The search covers 13 crystals of four elements, looking for a minimum direct gap of 1.178 eV with a tolerance of 0.040 eV. Each candidate is calculated separately with PBE+D3(BJ) in VASP 6.6.1.

Values of the volume per atom, known from earlier calculations, are given for each candidate in the table below.

```
candidate           volume per atom (Å³)
Ga4Te2SeS (Cm)                     26.42
Ga6In2TeSe7 (P3m1)                 26.32
AlInPCl (R3m)                      22.77
KYI2F2 (R3m)                       27.09
In4TeSe2S (Pm)                     30.29
ZrSnN2Cl2 (C2/m)                   17.53
Ga2CdSiO6 (P-3m1)                  11.52
CuBiP2Se6 (P-31c)                  23.80
NaSbTeSe (Pmn2_1)                  28.04
HfSn2SeS5 (P3m1)                   22.72
ZrSn4Se2S8 (P3m1)                  22.98
AuSbP2Se6 (C2)                     24.75
HfTi3N4Cl4 (Cmm2)                  17.18
```

Within crystals of four elements, those with a larger volume per atom have mostly shown a smaller minimum direct gap in earlier results, and the selection follows this rule. Ga4Te2SeS comes first and gives 0.536 eV. A value that is too low calls for a smaller volume per atom, so ZrSnN2Cl2, whose volume per atom is 17.53 Å³, is calculated next, giving 1.607 eV. From a linear estimate, the target should correspond to a volume per atom of about 21.09 Å³. Next is HfSn2SeS5, whose volume per atom of 22.72 Å³ is nearest to that, giving 1.186 eV. This is the crystal sought, and the search ends.